## Hunting through crystals that contain tungsten for a target formation energy

My aim was a crystal with a formation energy of -0.222 eV/atom, within 0.020 eV/atom, chosen from 11 crystals that contain tungsten. I calculated each candidate's formation energy in turn with PBE+D3(BJ) in VASP. Here is the mean nearest-neighbour distance of each candidate, as found in earlier calculations.

| candidate | structure | mean nearest-neighbour distance (Å) |
|---|---|---|
| WS2 | P6_3/mmc | 2.41 |
| Ta2NbWSe2S6 | Pm | 2.46 |
| WSnS4 | Cm | 2.44 |
| W2Mo2Te7Se | Pm | 2.69 |
| TaW2MoS8 | P-6m2 | 2.42 |
| WMoTe2S2 | P3m1 | 2.52 |
| W4Se3S5 | Pm | 2.44 |
| WTeS | P-6m2 | 2.57 |
| NbW3Se7S | P3m1 | 2.53 |
| ReWMo2S8 | P3m1 | 2.40 |
| Ta3WS8 | Imm2 | 2.44 |

Earlier results for crystals that contain tungsten show that those with a larger mean nearest-neighbour distance mostly have a higher formation energy, and I used this to guide my choice.

1. The first candidate is Ta2NbWSe2S6, and its formation energy comes out as -1.011 eV/atom.
2. Since the value is too low, I chose W2Mo2Te7Se, with a mean nearest-neighbour distance of 2.69 Å, which is larger. The result is -0.210 eV/atom.

So this is the crystal the search was meant to find.